The target is an electron affinity of 3.578 eV, within 0.060 eV, among 8 films with (001) faces that contain sulfur. Each candidate is calculated in turn with PBE, using SIESTA 5.4.2.

The table lists the band gap for each candidate, known from earlier calculations.

| candidate | crystal structure | film | band gap (eV) |
|---|---|---|---|
| TiS2(001) | Fd-3m | 4.8 Å | 0.7 |
| AlGaS3(001) | C2/m | 20.6 Å | 1.3 |
| PtSiS(001) | P2_13 | 11.7 Å | 0.6 |
| CaS(001) | rock salt | 8.5 Å | 2.6 |
| Na4SnS4(001) | P-42_1c | 7.0 Å | 2.1 |
| Hf5S2O8(001) | – | 13 Å, S at the surface | 2.6 |
| Ti3S2O4(001) | – | 7 Å, S at the surface | 1.1 |
| TiCu4S4(001) | I-42m | 16.0 Å | 1.0 |

In earlier results for films with (001) faces that contain sulfur, crystals whose band gap is larger mostly had a smaller electron affinity. The search follows this rule within the family. A first calculation, for Ti3S2O4(001), yields 5.554 eV. With the result too high, CaS(001) is chosen for its larger band gap of 2.6 eV. It returns 2.096 eV. Linear estimate: a band gap near 2.0 eV. The closest remaining candidate is Na4SnS4(001), at 2.1 eV, with a result of 3.593 eV. The search ends here, since this crystal meets the target of 3.578 eV.